The search looked for a density of 4.5 g/cm³, within 0.1 g/cm³, among 8 crystals that contain iodine. Each candidate was calculated in turn in VASP 6.6.1 at the PBEsol level. The following table gives the known mean atomic mass of each candidate.

```json
[
  {"candidate": "Li2HI (P4/mmm)", "mean atomic mass (u)": 35.45},
  {"candidate": "CsSbI4 (Cmmm)", "mean atomic mass (u)": 127.05},
  {"candidate": "KIO3 (P2_1/m)", "mean atomic mass (u)": 42.80},
  {"candidate": "Cd2AsI (P3m1)", "mean atomic mass (u)": 106.66},
  {"candidate": "CsRbICl (P4mm)", "mean atomic mass (u)": 95.18},
  {"candidate": "In4I2BrCl (Cm)", "mean atomic mass (u)": 103.55},
  {"candidate": "CsSnI3 (cubic perovskite)", "mean atomic mass (u)": 126.46},
  {"candidate": "AgAu3Hg4Te4I4 (Pm)", "mean atomic mass (u)": 157.45}
]
```

For crystals that contain iodine, earlier results indicated that the density was mostly higher where the mean atomic mass was higher. This rule guided the search.

For the first candidate, KIO3, the result was 3.8 g/cm³. Since the value fell short of the target, the next candidate was CsRbICl, with a higher mean atomic mass of 95.18 u. Its result was 3.4 g/cm³. For CsRbICl, the result departed from the target in spite of its mean atomic mass, so the rule of thumb did not fully hold. To raise the value, CsSnI3 was calculated next, its mean atomic mass being 126.46 u and thus higher. The result was 4.5 g/cm³. As this crystal met the target of 4.5 g/cm³, it was taken as the result of the search.